Which of these 10 crystals of four elements has a transverse speed of sound of 1.31 km/s, within 0.10 km/s? The transverse speed of sound is calculated with PET-OMAD-S in UPET 0.3.1, one candidate at a time.

The table below gives the known mean atomic mass of each candidate.

```
candidate    structure  mean atomic mass (u)
Nb2Cd3SbP3         R3m                    82
Zr2TaNbN4           Cm                    64
Sc2GeSeS3         Imm2                    48
Ge4PbTe2Se3        R3m                    99
Ti2WSi3Ge3          C2                    65
Ag6BiPS6            R3                    77
Ag2HgSiTe4       I-42m                   119
SrCaW2O8           I-4                    52
ScTaAl2As2        F222                    72
In4B2Sb3P3        P3m1                    78
```

Since earlier results for crystals of four elements show a higher mean atomic mass mostly going with a lower transverse speed of sound, the search follows that pattern when choosing candidates. First up is Sc2GeSeS3. Its transverse speed of sound comes out at 3.18 km/s. That is too high, so next comes a crystal with a higher mean atomic mass: In4B2Sb3P3, at 78 u. It gives 2.28 km/s. The result is above the target, so the next candidate should have a higher mean atomic mass. Ge4PbTe2Se3, with 99 u, comes out at 1.32 km/s. That fits, so the search stops with this crystal.